**A search of crystals of the WC type for a given maximum zone-centre phonon frequency without LO shift**

Which of the 8 crystals of the WC type has a maximum zone-centre phonon frequency without LO shift of 402.0 cm⁻¹? A result within 10.0 cm⁻¹ is accepted, and the maximum zone-centre phonon frequency without LO shift is obtained for each candidate separately from PET-OMat-S calculations in UPET.

Earlier calculations provide the mean nearest-neighbour distance for every candidate, as given in the following table.

| candidate | mean nearest-neighbour distance (Å) |
|---|---|
| MoP | 2.46 |
| TaAl | 2.87 |
| VN | 2.06 |
| WGe | 2.61 |
| WC | 2.21 |
| VAl | 2.72 |
| FePd | 2.67 |
| NbAl | 2.87 |

For crystals of the WC type, earlier results indicate that the maximum zone-centre phonon frequency without LO shift is mostly lower where the mean nearest-neighbour distance is larger. This trend is used in choosing the next candidate.

The first candidate is VAl, and its maximum zone-centre phonon frequency without LO shift is found to be 356.2 cm⁻¹.

A value below the target calls for a crystal with a smaller mean nearest-neighbour distance. The choice falls on WGe (2.61 Å), which yields 278.1 cm⁻¹.

For WGe, the value departs from the target instead of approaching it, which shows that the mean nearest-neighbour distance is not the only factor. The search goes on. A value below the target calls for a crystal with a smaller mean nearest-neighbour distance. The choice falls on MoP (2.46 Å), which yields 401.8 cm⁻¹.

Since the target of 402.0 cm⁻¹ is met within the tolerance, this crystal is taken as the answer.